To find the share of Al replaced by Sc that gives GaAlP2 (P-4m2) a volume per atom of 23.116 Å³ (within 0.100 Å³), we ran a series of PET-MAD-S 1.6 calculations in UPET. For this question, the choice is limited to 0, 25, 50, 75 and 100 %, since those are the only settings at which runs are possible.

At 75 %, the result is 22.448 Å³.

Since the value is too low and one run says nothing about direction, we add a run at 100 %, which yields 23.078 Å³. That result is close enough to the target, and the search ends.